This search aimed to find, among 13 lead-doped crystals that contain bismuth, one whose substitution energy came within 0.03 eV of 0.48 eV. Each candidate was calculated in turn with PET-OMat-S using UPET.

Earlier calculations had provided the distance to the site's neighbours for every candidate. These values are given in the following table.

| candidate | crystal structure | defect | mean distance to neighbours (Å) |
|---|---|---|---|
| AlGaBiSb | P3m1 | Pb-doped, +0.75% biaxial strain in the (0001) plane, cell of 36 atoms | 3.00 |
| ScBiO3 | R3c | Pb-doped, cell of 30 atoms | 2.41 |
| Li2MgBi | P4/mmm | Pb-doped, cell of 32 atoms | 3.10 |
| PtBi | NiAs type | Pb-doped, cell of 32 atoms | 2.90 |
| NaBiTe2 | R-3m | Pb-doped, cell of 28 atoms | 3.26 |
| BaBiO3 | R-3 | Pb-doped, cell of 30 atoms | 2.22 |
| Ti4Bi2O11 | C2/m | Pb-doped, cell of 34 atoms | 2.55 |
| BiSb3Te4Se2 | – | Pb-doped, sheet, cell of 20 atoms | 3.13 |
| GaCu2Bi | P-6m2 | Pb-doped, cell of 32 atoms | 2.76 |
| AlBi3O6 | R3 | Pb-doped, cell of 30 atoms | 2.62 |
| InBi2SbTe4S2 | – | Pb-doped, sheet, cell of 20 atoms | 3.13 |
| LiBi | P4/mmm | Pb-doped, cell of 32 atoms | 3.28 |
| Bi3SbTe6 | – | Pb-doped, sheet, cell of 20 atoms | 3.24 |

Among lead-doped crystals that contain bismuth, earlier results had shown that a larger distance to the site's neighbours was mostly accompanied by a lower substitution energy. I used this to choose the next candidate.

First, Pb-doped NaBiTe2 was calculated, with a result of 0.02 eV. The result was too low. A candidate with a smaller distance to the site's neighbours was therefore chosen, Pb-doped BiSb3Te4Se2 at 3.13 Å, and it gave -0.27 eV. The calculation for Pb-doped BiSb3Te4Se2 did not follow the rule of thumb and led away from the target, so the distance to the site's neighbours was not the only factor. Further candidates were then tried. To bring the value up, the search moved to a smaller distance to the site's neighbours: Pb-doped AlGaBiSb, with 3.00 Å, gave 0.66 eV. A linear estimate from the last two results put the target near a distance to the site's neighbours of 3.03 Å. The closest remaining candidate was Pb-doped Li2MgBi (3.10 Å), which gave 0.48 eV. The search therefore ended with this crystal, which came within the tolerance of the target.